### Finding a crystal with the right effective electron mass among crystals of space group R3m

Using PBEsol in VASP, we calculate the effective electron mass of one candidate at a time, looking among 11 crystals of space group R3m for one that gives 0.203 mₑ within 0.020 mₑ. Here is the minimum direct gap for each candidate, as found in earlier calculations.

```
candidate    minimum direct gap (eV)
Mg2Zn5O7                        0.93
LiSbS2                          1.44
Zn4TeSe3                        0.46
Mg2ZnCd4Se7                     0.85
Zn3CdSe2S2                      1.21
AlGaSbP                         0.40
Al3In4As4P3                     0.44
Al7GaP8                         2.13
BaSrHf2O6                       3.62
Al3GaInP5                       1.29
Zn3BeSe4                        1.65
```

For crystals of space group R3m, earlier results suggest that a larger minimum direct gap usually goes with a larger effective electron mass. This helps us decide which candidate to try. The first candidate is BaSrHf2O6, and its effective electron mass comes out as 0.460 mₑ. To bring the value down toward the target, we try Al7GaP8, with a smaller minimum direct gap of 2.13 eV. The result is 0.328 mₑ. From a linear estimate through the last two points, the target lay near a minimum direct gap of 0.72 eV. The nearest candidate left was Mg2ZnCd4Se7, with 0.85 eV. Its result was 0.095 mₑ. If the minimum direct gap and the result were linked by a straight line, the target would sit at about 1.44 eV. We choose LiSbS2, whose minimum direct gap of 1.44 eV is closest, and get 0.781 mₑ. A linear estimate from the last two results suggests a minimum direct gap of about 0.94 eV. Among the crystals still left, Mg2Zn5O7 is nearest, at 0.93 eV. Its result is 0.197 mₑ. This lies within the tolerance, so the search ends with this crystal.